Matching a target Debye temperature within crystals of three elements

We search 12 crystals of three elements for a Debye temperature of 436.24 K within 10.00 K, computing one candidate at a time with r2SCAN in the unnamed code. The mean atomic mass is known for all candidates and appears in the following table.

```
candidate  structure  mean atomic mass (u)
Ca3MgO4       P4/mmm                 26.07
SnSeS           Imma                 76.58
In3AsP2         Imm2                 80.22
In4As3P         Amm2                 89.38
Al5Sb4As         I-4                 69.69
La4Y2O9           R3                 58.50
MgGeN2          P3m1                 31.24
Ir3RuO8         Immm                 67.14
Al5InP6         Pmm2                 36.30
In3Sb2P        I-4m2                103.16
ZrSn3S8         R-3m                 58.65
LuNbO4          P2/c                 55.31
```

For crystals of three elements, previous calculations show that mean atomic mass and Debye temperature mostly move in opposite directions. A higher mean atomic mass thus points to a lower Debye temperature, and we choose accordingly.

For In3Sb2P, the first candidate, you obtain 221.06 K. The value is too low. Next is Al5Sb4As, whose mean atomic mass of 69.69 u is lower, and the result is 315.17 K. Joining the last two results by a straight line, you expect the target at a mean atomic mass of about 26.63 u. You pick Ca3MgO4, at 26.07 u, and get 712.52 K. A linear estimate from the last two results points to a mean atomic mass near 56.40 u. The closest remaining candidate is LuNbO4 (55.31 u), which yields 436.01 K. LuNbO4 yields 436.01 K and meets the target. This takes four runs in total.